Biaxial strain in the (0001) plane required for a target mean nearest-neighbour distance in ScAl2GaO6 (R3)

Calculations with PET-MAD-S 1.6+D3(BJ), carried out in UPET, were used to determine the biaxial strain in the (0001) plane at which the mean nearest-neighbour distance of ScAl2GaO6 (R3) equals 1.897 Å within 0.001 Å. Calculations are available only at the following settings: -2.25, -1.5, -0.75 and 0 %.

At 0 %, the initial calculation yields 1.904 Å.

As stretching a crystal usually moves its atoms apart, and the value obtained so far was too high, the search continued with -1.5 %. The result was 1.890 Å.

On a straight line through the last two results, the target lies at approximately -0.75 %. At -0.75 %, the closest available setting, the value is 1.897 Å.

The search therefore ends, having required three runs in total.